## Setting the strain along [001] under uniaxial stress to reach a target mean nearest-neighbour distance in Al6As2PN3 (Cm)

At which strain along [001] under uniaxial stress does the mean nearest-neighbour distance of Al6As2PN3 (Cm) come to 2.014 Å, within 0.001 Å? We answered this with revPBE+D3(BJ) calculations in CP2K. Only -4.5, -3, -1.5 and 0 % are available as settings for the runs.

The first run, at 0 %, gives 2.017 Å. It is known that stretching a crystal usually moves its atoms apart. The result so far was too high, so the next setting was −1.5 %. This gave 2.014 Å. At −1.5 %, the value of 2.014 Å meets the target of 2.014 Å.